### Which of the crystals of four elements has the wanted volume per atom

Here 11 crystals of four elements are searched for a volume per atom of 16.6 Å³, within 0.5 Å³. rev-vdW-DF2 runs in VASP take them one after another.

Candidates with their known mean atomic mass:

\begin{tabular}{lr}
\hline
candidate & mean atomic mass (u) \\
\hline
K4BiSbO5 (Amm2) & 51.56 \\
Pb4TeSe2S (Pmm2) & 143.30 \\
VWMo2S8 (Pmm2) & 56.93 \\
GaGeBiTe4 (R3m) & 123.10 \\
GaInBN3 (P6\_3/m) & 39.56 \\
WMo3Te4S4 (P3m1) & 92.53 \\
TaReTeSe3 (P3m1) & 121.95 \\
GaB7Sb4N4 (Pmm2) & 43.03 \\
ZrWTe3Se (P3m1) & 122.81 \\
NbW3SeS7 (Cm) & 78.98 \\
TiTa2Sn2Se10 (P3m1) & 95.79 \\
\hline
\end{tabular}

Among crystals of four elements, those with a higher mean atomic mass mostly have a larger volume per atom, according to earlier results. The choice follows that.

ZrWTe3Se comes first, with a volume per atom of 26.5 Å³.

To bring the value down, the next candidate has a lower mean atomic mass: K4BiSbO5 (51.56 u). It returns 21.7 Å³.

The last result is above the target, so the search moves to a lower mean atomic mass. GaInBN3, with 39.56 u, gives 14.0 Å³.

A straight line through the last two results puts the target at a mean atomic mass of about 43.61 u. Closest among those left is GaB7Sb4N4 (43.03 u), which gives 16.8 Å³.

With this result, the crystal sought is identified.